### Finding a wanted elastic constant C44 among crystals that contain sulfur

We search 13 crystals that contain sulfur for one with an elastic constant C44 of 4 GPa, within 1 GPa. Each candidate is calculated in turn with PBEsol in VASP. The table below lists the volume per atom of each candidate, taken from earlier calculations.

```
candidate   structure  volume per atom (Å³)
Hg6Te3Se2S       P3m1                31.141
Cd2HgSeS2        P3m1                26.148
Mg2Hg2SeS3       P3m1                24.848
TiS         NiAs type                14.288
Ba2HfSe2S2     I4/mmm                27.791
NaBiS2           R-3m                23.437
LiGaS2          P-3m1                16.113
PtTeS           F-43m                24.640
HfS2            Fd-3m                22.045
Hg3Se2S         I-4m2                27.818
MgPbS2           R-3m                21.495
GaAuS2           R-3m                19.800
BaNa4S2Cl2     P4/mmm                29.526
```

Earlier work on crystals that contain sulfur shows that their elastic constants C44 mostly fall as their volumes per atom grow, so the volume per atom of a candidate is a fair guide to its elastic constant C44.

The first candidate is HfS2, and its elastic constant C44 comes out as 40 GPa.

This is too high, so we go to a crystal with a larger volume per atom: Cd2HgSeS2, whose volume per atom is 26.148 Å³. It gives 14 GPa.

A linear estimate from the last two results places the target near a volume per atom of 27.726 Å³. The closest remaining candidate is Ba2HfSe2S2, with 27.791 Å³. It gives 19 GPa.

The rule of thumb fails for Ba2HfSe2S2, whose result lies further from the target. So the volume per atom is only part of the story, and we go on. Since the value is too high, we move to BaNa4S2Cl2, which has a larger volume per atom (29.526 Å³). The result is 4 GPa.

This crystal is the one we were looking for.